## Finding the biaxial strain in the (001) plane that gives CeCo2Si2 (I4/mmm) a chosen in-plane stress

We want to find the biaxial strain in the (001) plane at which CeCo2Si2 (I4/mmm) has an in-plane stress of 5.133 GPa, give or take 0.500 GPa. To get there we run r2SCAN+SOC calculations in the unnamed plane-wave code. Keep in mind that runs are possible only at -2, -1, +1 and +2 %, and at no other setting.

A first run at −2 % gives −5.485 GPa.
The value so far is too low. We know that more stretching needs more tensile stress, so the next setting should be on the side this points to. That is +1 %, and it gives 2.450 GPa.
A straight line through the two most recent points crosses the target at about +2.0 %. Running at the nearest setting, +2 %, gives 4.850 GPa.
That falls within the tolerance, so we are done.